Using MACE at the MACE-MPA-0+D3(BJ) level, we calculate the mean nearest-neighbour distance of 11 crystals that contain selenium one at a time until a value of 2.303 Å, within 0.010 Å, is found.

The candidates and their known values of the mean atomic mass are given in the following table.

```
candidate,structure,mean atomic mass (u)
MgIn2Se4,R-3m,81
Sn2SeS3,Pmc2_1,69
ZrHfSe4,P-4m2,98
Mo3Te2Se3S,Cm,90
W2Mo2SeS7,Cm,72
GaInTeSe,P3m1,98
Ga2TeSe,R3m,87
GaInSeS,P6_3mc,74
Mg2Zn2SeS3,Cm,44
HfSe2,CdI2 type,112
Al2SeS2,Imm2,39
```

The choice of candidates is guided by the observation, from earlier results for crystals that contain selenium, that a higher mean atomic mass tends to coincide with a larger mean nearest-neighbour distance.

The search starts with HfSe2, yielding 2.667 Å.

As this exceeds the target, a crystal with a lower mean atomic mass is chosen next: Mg2Zn2SeS3, with 44 u, which gives 2.377 Å.

The result is above the target, so Al2SeS2, with a lower mean atomic mass of 39 u, is calculated next and gives 2.304 Å.

This crystal thus satisfies the target, and the search ends after three runs in total.